I now ask what pressure brings the linear thermal expansion coefficient at 300 K of CaSe (rock salt) to 13.5 ×10⁻⁶/K, allowing a tolerance of 0.2 ×10⁻⁶/K. To find out, I carried out a series of PBEsol calculations in Quantum ESPRESSO 7.5. The available data are limited to the settings 0, 1, 2 and 4 GPa.

I started the search at 0 GPa, where the value comes out as 14.7 ×10⁻⁶/K. I began at one end of the range of settings, and the result there was too high. All remaining candidates lie on the opposite side, so the second run uses 1 GPa. It gives 13.5 ×10⁻⁶/K. The result falls within the tolerance, and two runs were enough to reach it.